### Searching among crystals that contain aluminium for a crystal with a chosen effective electron mass

This search looks among 11 crystals that contain aluminium for an effective electron mass of 0.262 mₑ within 0.010 mₑ. Each candidate is calculated in turn with revPBE+D3(BJ) in CP2K 2026.2.

Each candidate's minimum direct gap, taken from earlier calculations, appears in the following table.

```
candidate           minimum direct gap (eV)
Al3B2As3P2 (Imm2)                       0.4
Al2O3 (C2/m)                            5.1
Al2AsP (P3m1)                           2.1
AlGa2InO6 (R3)                          2.6
Al3In2As3P2 (Imm2)                      1.4
AlInO3 (R32)                            2.7
AlGa2InS6 (R3)                          1.3
Al3Ga2As3P2 (Imm2)                      1.5
Al3AsP2 (P3m1)                          2.6
Al3Ga2As5 (I-4m2)                       1.3
Al2InSb2As (P3m1)                       0.5
```

The choice of candidates draws on earlier results for crystals that contain aluminium, in which those with a larger minimum direct gap mostly show a larger effective electron mass. The first candidate is AlGa2InO6, with an effective electron mass of 0.246 mₑ. The value lies below the target. A candidate with a larger minimum direct gap is needed. AlInO3, at 2.7 eV, gives 0.263 mₑ. Here the result is within the tolerance around the target 0.262 mₑ, so this is the crystal sought.